Protocol: selecting one of the crystals with the Heusler structure by its volume per atom

I want to find, among 10 crystals with the Heusler structure, one with a volume per atom of 17.6 Å³, within 0.2 Å³. I compute the candidates one after another with LDA in GPAW.

I use the known mean atomic mass of each candidate, given in this table:

```
candidate  mean atomic mass (u)
MnGaCo2                    60.6
LuInCu2                   104.2
Ti2MnCr                    50.7
Cd2AgAu                   132.4
LiAg2Sn                    85.3
Li2AgSb                    60.9
AlGaRu2                    74.7
TiCu2Pt                    92.5
MnCrGe2                    63.0
Al2NiPt                    76.9
```

For crystals with the Heusler structure, earlier results show the mean atomic mass and the volume per atom mostly rising together: a higher mean atomic mass, a larger volume per atom. I choose the candidates with this in mind. I begin with Ti2MnCr and obtain a volume per atom of 12.6 Å³. Since the result falls short of the target, I choose LuInCu2, with a higher mean atomic mass of 104.2 u. It yields 16.1 Å³. Drawing a straight line through the last two results gives a mean atomic mass of about 127.1 u for the target. Of those left, Cd2AgAu is closest, at 132.4 u. The result is 17.5 Å³. With this crystal the target is met, and I end the search after three runs.